The target was an ionisation energy of 5.316 eV, within 0.080 eV. The candidates were 14 films that contain cadmium. I calculated one at a time, with PBE in GPAW 26.7.0.

From earlier calculations, the candidates have the following mean nearest-neighbour distances.

| candidate | crystal structure | film | mean nearest-neighbour distance (Å) |
|---|---|---|---|
| CdHgS2(11-20) | P3m1 | 4.2 Å | 2.4761 |
| Zn2CdSe2S(010) | Cm | 8.1 Å | 2.3941 |
| CdSe(10-10) | wurtzite | 11.4 Å | 2.6234 |
| CdPdO2(110) | Pmna | 3.5 Å | 2.0167 |
| CdGeAs2(110) | I-42d | 8.6 Å | 2.4949 |
| ZnCd2S3(11-20) | P3m1 | 4.1 Å | 2.3744 |
| BaCd2Sb2(10-11) | P-3m1 | 7.5 Å | 2.9636 |
| CdSbS2Cl(001) | Pnma | 12.8 Å | 2.5076 |
| Cd3Te2Se(010) | Imm2 | 20.6 Å | 2.7298 |
| ZnCd2Se3(100) | I-4m2 | 4.3 Å | 2.5052 |
| CdGe2Te3(11-20) | – | 13 Å, Cd at the surface | 2.7936 |
| BaCd2P2(11-20) | P-3m1 | 8.9 Å | 2.7366 |
| HgCdTe2(11-20) | R3m | 4.7 Å | 2.7809 |
| MgCd2Te3(11-20) | P3m1 | 7.0 Å | 2.7887 |

The choice follows a trend seen for films that contain cadmium: where the mean nearest-neighbour distance is larger, the ionisation energy is mostly lower. First up was CdSe(10-10). The result was 5.706 eV. That is too high, so I picked a crystal with a larger mean nearest-neighbour distance: BaCd2P2(11-20), at 2.7366 Å. It gave 3.865 eV. From the last two results, a linear estimate suggests a mean nearest-neighbour distance of about 2.6474 Å. So I ran Cd3Te2Se(010), whose mean nearest-neighbour distance of 2.7298 Å is closest. That gave 5.331 eV. That matches 5.316 eV within the tolerance. This is the one. It took three runs.